# Search among crystals that contain nitrogen for a target effective hole mass

Aim of this series: pick out, from 9 crystals that contain nitrogen, a crystal with an effective hole mass of 0.359 mₑ within 0.030 mₑ, calculating one candidate at a time with r2SCAN+rVV10 in VASP. Before these runs, the structures had been relaxed using PBE+D3(BJ).

Known from previous calculations, the minimum direct gap of the candidates was as follows.

| candidate | minimum direct gap (eV) |
|---|---|
| ZnSiN2 (R3m) | 1.050 |
| GaBPN (P-6m2) | 1.052 |
| AlB3P2N2 (Pmm2) | 1.413 |
| Al2BAsN4 (Cm) | 2.069 |
| Hf2BrN2Cl (R3m) | 2.808 |
| InB5Sb3N3 (C2) | 0.727 |
| ZrHfI2N2 (R3m) | 2.284 |
| ScAl2BN4 (Cm) | 2.413 |
| GaB5Sb3N3 (C2) | 1.017 |

Earlier results for crystals that contain nitrogen showed that those with a larger minimum direct gap mostly had a larger effective hole mass. This guided the choice of candidates.

Run 1 was on InB5Sb3N3. The effective hole mass came to 0.230 mₑ.

To bring the value up toward the target, a larger minimum direct gap was tried: GaB5Sb3N3, at 1.017 eV, which gave 0.297 mₑ.

A straight line through the last two results put the target at a minimum direct gap of about 1.285 eV. Of those left, AlB3P2N2 came nearest (1.413 eV) and gave 0.370 mₑ.

That matched the target of 0.359 mₑ within the tolerance, and the search among crystals stopped here.